We search 10 crystals of space group P4mm for one with an effective hole mass of 1.145 mₑ to within 0.100 mₑ. Candidates are calculated one after another using rVV10 in the unnamed code.

Earlier calculations provide the band gap for every candidate. These values are collected below.

```
candidate   band gap (eV)
Ca2TiSnO6           2.039
CaSnO2              1.425
HfTi2Ge3O9          1.539
MgPbO2              1.449
SrSnO2              1.256
Ba2GeSnF8           3.481
MgSnO2              1.534
GeSnPb2F8           3.422
GeSn3O4             0.708
GeSnS2              0.449
```

Among crystals of space group P4mm, a larger band gap has mostly gone together with a larger effective hole mass in earlier results, and the choice of candidates is guided by this.

1. The first candidate is Ba2GeSnF8, with an effective hole mass of 3.178 mₑ.
2. Because this is too high, the search moves to CaSnO2, a crystal with a smaller band gap of 1.425 eV. Its result is 1.206 mₑ.

No further crystals need to be examined, since this one meets the target within the tolerance.